To determine at which pressure the mean nearest-neighbour distance of Sr2RuSnO6 (I4/m) comes to 2.07 Å (within 0.01 Å), we performed a series of PBEsol calculations with the unnamed plane-wave code. Runs can be carried out only at 0, 2.5, 5 and 10 GPa, with no intermediate settings.

Starting at 0 GPa, we obtain 2.11 Å. So far the value is too high. It is known that pressure usually brings the atoms closer together, and the search therefore continues with 5 GPa, for which we obtain 2.09 Å. From a straight line through the last two points, the target should lie at roughly 10.0 GPa. The run at 10 GPa, the nearest setting available, yields 2.07 Å. The target is met at 10 GPa, where we obtain 2.07 Å, after a total of three runs.